Finding the biaxial strain in the (001) plane at which GaCuSeS (Pmm2) reaches a target volume per atom

The question here is the biaxial strain in the (001) plane at which the volume per atom of GaCuSeS (Pmm2) comes to 21.405 Å³, within 0.040 Å³. It is answered by calculations with PBE in GPAW. Calculations can be done at -2, -1, 0, +1 and +2 % and at no other setting.

The search begins at −1 %, with a result of 20.871 Å³. It is known that stretching a crystal usually gives it more volume. With the current value too low, the search continues at 0 %, which yields 21.051 Å³. A straight line through the last two runs reaches the target at about +2.0 %. The nearest setting available is +2 %, which gives 21.394 Å³. With this value the target of 21.405 Å³ is met, and no further run is needed.